I looked for the biaxial strain in the (100) plane at which the strain normal to the plane of Al2GaP3 (I-4m2) comes to 1.266 %, within 0.100 %, using rSCAN in GPAW 26.7.0. We can only run the calculations at -2, -1, +1 and +2 %.

At +2 %, the first run gives −1.075 %. The value so far is too low. Since a crystal that is stretched in a plane usually gets thinner across it, the next run was −1 %, which gave 0.615 %. A straight line through the last two runs reaches the target at about −2.2 %. The nearest available setting is −2 %, which gives 1.285 %. This lies within the tolerance of the target, which ends the search.